This section determines which pressure brings the volume per atom of ReMoSe2S2 (P3m1) to 17.270 Å³ within 0.060 Å³, using PBE+D3(BJ) in GPAW 26.7.0. Calculations are available only at 0, 1.5, 3 and 4.5 GPa.

The first run, at 0 GPa, gives 18.056 Å³. It is known that pressure lowers the volume per atom. Given a result that is too high, the search continued with 1.5 GPa, which gave 17.607 Å³. A straight line through the previous two results crosses the target at about 2.6 GPa. Taking the nearest available setting, 3 GPa, yields 17.247 Å³. The value falls within the tolerance, which ends the search after three runs.